The mean nearest-neighbour distance of VMoS4 (single layer) as a function of share of V replaced by Nb

A series of PBE calculations in the unnamed plane-wave code was undertaken to establish the share of V replaced by Nb at which the mean nearest-neighbour distance of VMoS4 (single layer) lies within 0.0030 Å of 2.3774 Å. The available settings are limited to 0, 33.3, 66.7 and 100 %, and calculations at intermediate values are not possible.

The initial run was made at 100 % and produced 2.4319 Å.

The first run used the setting at one end of the range, and its value came out too high. That leaves only the settings on one side, so 33.3 % is tried next. It gives 2.3830 Å.

As the last step did not go far enough, though in the right direction, the next setting was 0 %. It produced 2.3691 Å.

No setting was found. The settings 0 % and 33.3 % are neighbours, and their results enclose the target of 2.3774 Å, but each lies outside the tolerance. The result of 33.3 %, 2.3830 Å, is the closer one. By linear interpolation, the target corresponds to approximately 20 %.